## Tuning the band gap of HfSi2SnO8 (I-4m2) by biaxial strain in the (001) plane

At which biaxial strain in the (001) plane does the band gap of HfSi2SnO8 (I-4m2) reach 4.906 eV, within 0.020 eV? Calculations with HSE06@PBE in GPAW 26.7.0 answer this. The structures used here come from an earlier relaxation with PBE. The data set covers -3.6, -2.4, -1.2 and 0 % and no other settings.

The first run, at 0 %, gives 4.401 eV.

The first result, from an end setting, was too low. Settings on one side are all that is left. We try -1.2 % next. The result is 4.561 eV.

A linear estimate from the last two runs gives about -3.8 %. We run at the nearest setting, -3.6 %, and get 4.896 eV.

This matches the target of 4.906 eV within the tolerance. The search stops after three runs.

The table below lists all runs described above, in the order they were made.

```
strain (%)  band gap (eV)
0                   4.401
-1.2                4.561
-3.6                4.896
```